For BaCdAs2O7 (P-1), the biaxial strain in the (001) plane is varied until the calculated density equals 5.374 g/cm³ within 0.010 g/cm³. All runs use PBEsol in GPAW. Only the following settings can be evaluated: -1.5, 0, +1.5 and +3 %.

The starting point is 0 %. The result there is 5.292 g/cm³.

With the result too low, the next setting is chosen on the side indicated by physics: stretching a crystal usually lowers its density. The run at -1.5 % returns 5.376 g/cm³.

This is within the tolerance of the target, and the search ends.

Interpolated between the runs, the setting for exactly 5.374 g/cm³ is about -1.46 %.